Tuning the density of AlGa3P2N2 (Cmm2) by biaxial strain in the (001) plane

The question is at which biaxial strain in the (001) plane the density of AlGa3P2N2 (Cmm2) reaches 4.13 g/cm³, within 0.01 g/cm³. Calculations with PBE in GPAW answer it. Runs are available only at 0, +1.2, +2.4 and +3.6 %.

The search starts at 0 %. The result is 4.22 g/cm³.

The last result was too high. The next setting was chosen on the side indicated by a known effect. That effect is that stretching a crystal usually lowers its density. With +2.4 %, the value is 4.13 g/cm³.

This value lies close enough to the target of 4.13 g/cm³. The search is complete.